Problem: which of the 16 point defects in crystals that contain silicon has a maximum gap near the Fermi level of 2.5 eV, to within 0.1 eV? The maximum gap near the Fermi level is calculated with HSE06 in the unnamed code, one candidate at a time.

We begin with the distance to the site's neighbours of each candidate, known from earlier calculations.

| candidate | crystal structure | defect | mean distance to neighbours (Å) |
|---|---|---|---|
| SiS2 | I-42d | Bi-doped, cell of 48 atoms | 2.5747 |
| ZnCdSi2As4 | I-4 | Au-doped, cell of 64 atoms | 2.5395 |
| CdSiP2 | I-42d | Pb-doped, cell of 40 atoms | 2.7978 |
| MgCu2SiSe4 | Pmn2_1 | Sb-doped, cell of 32 atoms | 2.6294 |
| Si2N2O | Cmc2_1 | Se-doped, cell of 60 atoms | 2.2120 |
| MgSiO3 | C2/c | Bi-doped, cell of 40 atoms | 2.0783 |
| Ca3SiO | Imma | 8.33% S | 2.5813 |
| BaSi2 | Pnma | 6.25% Cl | 3.1463 |
| SiO2 | I-42d | 25% Li | 1.9075 |
| SiSn6O8 | F-43m | Ga-doped, cell of 30 atoms | 1.8721 |
| Si6Ge3Sn | Imm2 | As-doped, cell of 30 atoms | 2.4567 |
| Ni2SiO4 | spinel | Fe-doped, cell of 28 atoms | 2.1021 |
| SrSiO3 | cubic perovskite | S-doped, cell of 40 atoms | 2.2728 |
| BeSiN2 | Pna2_1 | S-doped, cell of 64 atoms | 2.0839 |
| CdCu2SiS4 | Pmn2_1 | Zn-doped, cell of 32 atoms | 2.3893 |
| MgSiN2 | Pna2_1 | As-doped, cell of 32 atoms | 2.1968 |

Earlier results suggest that, for point defects in crystals that contain silicon, a larger distance to the site's neighbours usually comes with a smaller maximum gap near the Fermi level, so we choose accordingly. The calculation for S-doped BeSiN2, taken first, gives 3.8 eV. Above target, so the next candidate has a larger distance to the site's neighbours. This is Zn-doped CdCu2SiS4, at 2.3893 Å, giving 2.4 eV. That is close enough to the target, so this crystal is the answer.